The aim here is a band gap of 1.947 eV for CdSiP2 (I-42d), to within 0.005 eV, by adjusting the strain along [110] under uniaxial stress. Each trial is a calculation with evGW0@PBEsol in VASP. The crystal structures used here had been relaxed beforehand with a different method, HSE06. The calculations can only be carried out at a fixed set of settings, namely -2.4, -1.6, -0.8 and 0 %.

We begin at 0 %, which gives 1.894 eV. The first run already used a setting at one end of the available range, and its result came out too low. That leaves only settings on one side to try, so the next run uses -0.8 %. It gives 1.929 eV. The last step went the right way but not far enough, so the next run is at -1.6 %, further on. It gives 1.956 eV. The target of 1.947 eV falls in the gap between two neighbouring settings, -1.6 % and -0.8 %. Both results stay outside the tolerance, so no setting qualifies. The best available is -1.6 %, giving 1.956 eV, while a straight-line estimate between the two points to about -1.33 %.